What biaxial strain in the (001) plane gives SiO2 (rutile) the density we want?

At which biaxial strain in the (001) plane does the density of SiO2 (rutile) reach 4.07 g/cm³, give or take 0.01 g/cm³? Calculations with PBE in VASP can answer that. The possible settings are -2, -1, 0, +1 and +2 %. Runs at other values are not an option.

At 0 %, the first calculation comes out at 4.13 g/cm³.
The value so far is too high. Since stretching a crystal usually lowers its density, the next setting to try is +2 %, which gives 4.01 g/cm³.
The linear estimate from the last two runs is about +1.0 %. The nearest setting to that is +1 %, and the run there gives 4.07 g/cm³.
With this result inside the tolerance, the search is complete after three runs.